The question addressed was which of 11 crystals that contain zirconium would have a formation energy of -1.16 eV/atom with a tolerance of 0.06 eV/atom. Calculations with PET-MAD-S 1.6 in UPET were performed on one candidate at a time. Previously calculated values of the volume per atom for the candidates were as follows.

<table>
<tr><th>candidate</th><th>volume per atom (Å³)</th></tr>
<tr><td>ZrSiC2 (Pmc2_1)</td><td>13.1</td></tr>
<tr><td>Zr2InN (P6_3/mmc)</td><td>17.6</td></tr>
<tr><td>Zr2TiN3 (P2/m)</td><td>11.4</td></tr>
<tr><td>ZrVSi2 (Immm)</td><td>15.7</td></tr>
<tr><td>ZrHfAl4 (F-43m)</td><td>17.2</td></tr>
<tr><td>ZrHf3SiCN2 (Pm)</td><td>13.8</td></tr>
<tr><td>Zr3Hf2N5 (R-3m)</td><td>12.0</td></tr>
<tr><td>Zr5HfC3N3 (Cm)</td><td>12.5</td></tr>
<tr><td>ZrH (P4_2/mmc)</td><td>13.2</td></tr>
<tr><td>Zr10AlGaSn6 (P-31m)</td><td>21.5</td></tr>
<tr><td>ZrNb2N3 (P2/m)</td><td>11.3</td></tr>
</table>

Among crystals that contain zirconium, a larger volume per atom had been found mostly to go with a higher formation energy in earlier results. The search made use of this trend.

Starting with ZrHfAl4, the calculation gave -0.55 eV/atom. The value lay above the target, so the search moved to a smaller volume per atom. For ZrHf3SiCN2, with 13.8 Å³, the calculation gave -1.20 eV/atom. This result identified the crystal that had been sought, after two runs.